# Screening crystals that contain barium for a given formation energy

Here 12 crystals that contain barium are screened for a formation energy of -2.683 eV/atom, within 0.100 eV/atom. The formation energy of each candidate is computed separately with MACE-MPA-0 in MACE.

The volume per atom of each candidate is known from earlier calculations. The following table lists these values.

\begin{tabular}{lrr}
\hline
candidate & structure & volume per atom (Å³) \\
\hline
Ba3Hf2TaO9 & P4/mmm & 14.6 \\
Ba2Ca2HgPd3O8 & P4/mmm & 16.2 \\
BaSrZrHfO6 & P4\_2/mmc & 14.8 \\
BaHfTiSnO6 & F-43m & 13.6 \\
BaSi2 & R-3m & 26.4 \\
Ba3Zr2Te3S4 & I4mm & 32.3 \\
BaCu4Pb3Te8 & I4mm & 30.7 \\
BaNaCuO2 & C2/c & 17.9 \\
Ba3TiSn2O9 & P4/mmm & 14.1 \\
Ba2CaOsO6 & Fm-3m & 15.1 \\
Ba4SiGe3O12 & P1 & 17.5 \\
Ba3CaRu2O9 & P-3m1 & 14.5 \\
\hline
\end{tabular}

Within crystals that contain barium, earlier results show a trend. Those whose volume per atom is larger mostly have a formation energy that is higher. This trend guides which candidate is taken next. Beginning with BaSrZrHfO6, the calculated formation energy is -3.442 eV/atom. A result that is too low calls for a larger volume per atom. The candidate Ba4SiGe3O12 has 17.5 Å³. It yields -2.606 eV/atom. The result meets the target of -2.683 eV/atom within the tolerance. This crystal is the one sought, and the search ends after two runs.